This search aims to identify, among 15 crystals that contain gallium, one whose minimum direct gap equals 0.840 eV within 0.100 eV. The minimum direct gap of each candidate is computed individually with HSE06@PBE in GPAW 26.7.0. Structural relaxation had been performed separately, with PBE, before the values reported here were computed.

The candidates are listed below together with their mean atomic mass, which is known in advance.

```
candidate   structure  mean atomic mass (u)
Al3Ga5N8         P3m1                    34
GaTlTeS            Pm                   108
AlGa6N7          C2/m                    39
Al5GaP5N           Cm                    31
Ga2B2PN3           Cm                    29
YGa2InO6           R3                    44
GaIn2P3            Cc                    65
Al2GaInSb4      P-4m2                    91
YAlGa2N4           Cm                    39
GaAl3N4         P-43m                    26
YGa2BiO6           R3                    53
AlGa3Se6           Cm                    71
LiGaAsI           R3m                    70
Ga2Ge2O7        Fd-3m                    36
Ga3NO3           R-3m                    39
```

In earlier results for crystals that contain gallium, the mean atomic masses and minimum direct gaps mostly move in opposite directions: a higher mean atomic mass goes with a smaller minimum direct gap. The search draws on this.

The search starts with LiGaAsI, for which the calculation gives 1.238 eV. This is above the target, so a crystal with a higher mean atomic mass is taken next. The choice is AlGa3Se6, whose mean atomic mass is 71 u, and it gives 1.270 eV. The result for AlGa3Se6 moved away from the target, contrary to the rule of thumb, which shows that the mean atomic mass is not the only factor. The search continues. Since the value exceeds the target, the next candidate should have a higher mean atomic mass. The calculation for Al2GaInSb4, whose mean atomic mass is 91 u, gives 0.921 eV. This lies within the tolerance, and the crystal is accordingly the one being looked for.